Calculations with GLLB-SC, carried out in GPAW, are used to find the biaxial strain in the (100) plane that brings the minimum direct gap of AlGaAsP (Pmm2) to 2.27 eV, within 0.02 eV. The geometries used here come from an earlier relaxation with PBEsol. Calculations are available only at the following settings: 0, +0.75, +1.5 and +2.25 %.

Starting at +1.5 % yields 2.11 eV. Too low, and with only one point the trend is unknown. A run at +2.25 % gives 1.95 eV. On a straight line through the previous two results the target falls at about +0.75 %. Running at +0.75 %, the nearest setting, gives 2.27 eV. With that, the result lies within the tolerance, and the search stops after three runs.